At which biaxial strain in the (0001) plane does GaInP2 (R3m) reach a minimum direct gap of 0.77 eV, within 0.01 eV? We answer this with LDA calculations in GPAW. We can run at -1.5, 0, +1.5 and +3 % only.

The first run, at 0 %, gives 0.69 eV.

Too low so far. To find the right direction, a second run at −1.5 % is made, giving 0.77 eV.

That is close enough to the target of 0.77 eV, and the search stops here.